For NaCl (rock salt), the share of Cl replaced by Br is sought at which the transverse speed of sound equals 2.502 km/s within 0.050 km/s. All runs use PBEsol in VASP 6.6.1. Runs exist for 0, 25, 50, 75 and 100 % only.

Starting at 100 % yields 1.946 km/s.
Too low a value at the very first setting, which lies at one end of the range, leaves settings on one side only. Of these, 50 % is tried next and gives 2.209 km/s.
The direction was right but the step too small. At 25 %, further on, the result is 2.403 km/s.
A further step in the same direction, to 0 %, returns 2.655 km/s.
No setting meets the target. Neighbouring settings 0 % and 25 % give results on either side of 2.502 km/s, both outside the tolerance. Of the two, 25 % comes closest with 2.403 km/s, and a linear interpolation places the target at about 15 %.